We want the minimum direct gap of Ge2Sb2Te5 (P-3m1) to come to 0.36 eV, within 0.01 eV, by changing the biaxial strain in the (0001) plane. Calculations with WC in PySCF 2.15.1 show when it does. The structures themselves were relaxed with rVV10, not with the method used for the values. The choice is limited to -1.2, 0, +1.2 and +2.4 %, the only settings at which runs can be made.

At 0 %, the first result is 0.33 eV. Too low. To learn which way to move, we run a second time at +2.4 % and get 0.25 eV. From the last two runs, a linear estimate puts the target at about -0.9 %. At -1.2 %, the nearest available setting, the result is 0.36 eV. The result is within the tolerance, so no more runs are needed. The search took three runs.